At which strain along [111] under uniaxial stress does the mean nearest-neighbour distance of V4Ni4Si3Sn (P-43m) reach 2.379 Å, within 0.001 Å? We answered this with calculations using MACE-MPA-0 in MACE. Calculations are available only at -2.4, -1.6, -0.8 and 0 %, so the answer is limited to these settings.

A first calculation at -1.6 % yields 2.370 Å. It is known that stretching a crystal usually moves its atoms apart. As the value so far is too low, the search turned to -0.8 %, where the result was 2.379 Å. That is close enough to the target, 2.379 Å, and the search stops here after two runs.